I was looking for one among 17 crystals that contain indium with a Debye temperature of 105 K, to within 10 K. Each candidate was calculated in turn in MACE 0.3.16 using MACE-MPA-0. Here is the mean atomic mass for each candidate, which was known beforehand.

| candidate | structure | mean atomic mass (u) |
|---|---|---|
| In3AgAu | C2 | 129.9 |
| In4As3N | P-43m | 87.3 |
| YInN2 | P4/mmm | 57.9 |
| InAsO3 | R3m | 47.5 |
| Sc3InB | Pm-3m | 52.1 |
| LiZr2InNi | Cmmm | 72.6 |
| Al3In2As3P2 | Imm2 | 59.7 |
| Sc2InN3 | P-3m1 | 41.1 |
| GaIn2N3 | Cm | 56.9 |
| Zn3Al6In | P1 | 47.3 |
| Li2In2SiGe3O12 | P1 | 34.1 |
| In7Sb3P4 | R3m | 92.4 |
| Ga3In2As5 | C2 | 81.3 |
| Al3InSb3As | R3m | 79.5 |
| AlGaInAs3 | Imm2 | 72.7 |
| In5SbAs4 | I-4m2 | 99.6 |
| MnInCo2 | Heusler | 71.9 |

For crystals that contain indium, a higher mean atomic mass had mostly gone with a lower Debye temperature in earlier results. I chose candidates with that in mind. My first pick was MnInCo2, with a result of 381 K. Too high, so I moved to a higher mean atomic mass and tried In3AgAu, whose mean atomic mass is 129.9 u. The result was 103 K. The result was within the tolerance, so the search among the crystals ended here after two runs.